Finding the strain along [0001] under uniaxial stress that gives a target mean nearest-neighbour distance for MgZrBi2 (R-3m)

The aim is the strain along [0001] under uniaxial stress at which MgZrBi2 (R-3m) has a mean nearest-neighbour distance of 3.017 Å (tolerance 0.001 Å). Runs were done with MACE-MPA-0 in MACE 0.3.16. There are no runs outside -1, -0.5, 0, +0.5 and +1 %, so intermediate settings cannot be checked.

A first run at +1 % yields 3.025 Å. The last value is too high, and stretching a crystal usually moves its atoms apart. The next setting is therefore 0 %, with a result of 3.022 Å.

Not far enough yet, so further along at −0.5 %. Result: 3.019 Å. A straight line through the last two runs hits the target at about −0.83 %. The nearest available setting is −1 %, which gives 3.017 Å. That is within the tolerance of the target, so the search stops here after four runs.